# Selecting from crystals of space group Cm by density

One candidate at a time, calculations with PET-OMAD-S in UPET determine the density until one of 9 crystals of space group Cm gives 5.021 g/cm³ within 0.080 g/cm³.

Below, the table shows the mean atomic mass of each candidate, available beforehand.

```
candidate       mean atomic mass (u)
AlIn4As5                       86.09
MgAl4SnN6                      27.92
In4NiAg6Au                    113.51
AlGaSe3                        66.72
Al5As3P2                       42.16
AlGa2InAs4                     72.62
Al2Ga2P3N                      37.54
ScGaN2                         35.67
Sc3Zn2Ga3CdO12                 37.10
```

Among crystals of space group Cm, a higher mean atomic mass mostly goes with a higher density, according to earlier results. The search uses this to choose candidates.

1. Starting with MgAl4SnN6, the search obtains 4.028 g/cm³.
2. The result falls short of the target. The search moves to a higher mean atomic mass and takes Al5As3P2 (42.16 u), which gives 3.203 g/cm³.
3. The step to Al5As3P2 goes the wrong way despite the rule of thumb. The mean atomic mass guides the search only roughly. Since the value lies below the target, the search picks AlGaSe3, whose mean atomic mass of 66.72 u is higher. It gives 5.013 g/cm³.

The crystal therefore fits the target, which ends the search.